Tuning the volume per atom of TmYAg2 (Heusler) by biaxial strain in the (111) plane

The goal is a volume per atom of 24.735 Å³ for TmYAg2 (Heusler), within 0.050 Å³. The setting varied is the biaxial strain in the (111) plane. Calculations use PBE in VASP. Only the settings -1.5, -0.75, 0, +0.75 and +1.5 % are available for runs.

The search starts at 0 %. The result is 24.254 Å³.

The current value is too low. It is known that stretching a crystal usually gives it more volume. The search therefore moves to +1.5 %, which gives 24.742 Å³.

This meets the tolerance. The workflow ends the search.

Interpolation gives about +1.478 % as the setting for exactly 24.735 Å³.